Which of 11 crystals of space group Pmmm has a shear modulus of 95 GPa, to within 4 GPa? To answer this, the shear modulus is calculated candidate by candidate with PET-OMat-S, using UPET. The table below gives, for each candidate, the mean nearest-neighbour distance obtained in earlier calculations.

```
candidate	mean nearest-neighbour distance (Å)
TaCoCuIr	2.6274
Hf2TiTaO8	2.0366
FePt2Re	2.6887
NbW2Mo	2.7731
VCoSi2	2.5042
Fe2Co3Au3	2.6237
Pd5Pt	2.7849
CsSnIBrCl	3.1645
Mn2HgSn	2.8903
RbLaSi4	2.7139
Y3Sc4InN8	2.3378
```

The choice of candidate follows a trend seen in earlier results for crystals of space group Pmmm: where the mean nearest-neighbour distance is larger, the shear modulus is mostly lower.

1. The calculation for Fe2Co3Au3, the first candidate, yields 61 GPa.
2. This is too low, so the next candidate should have a smaller mean nearest-neighbour distance. We choose VCoSi2, whose mean nearest-neighbour distance is 2.5042 Å, and obtain 37 GPa.
3. For VCoSi2 the result departs from the target instead of approaching it, so the mean nearest-neighbour distance cannot be all that matters. The search goes on from here. Since the result lies below the target, we turn to a crystal with a smaller mean nearest-neighbour distance, namely Hf2TiTaO8 at 2.0366 Å. It gives 97 GPa.

The crystal therefore matches the target within the tolerance and is the one the search was looking for.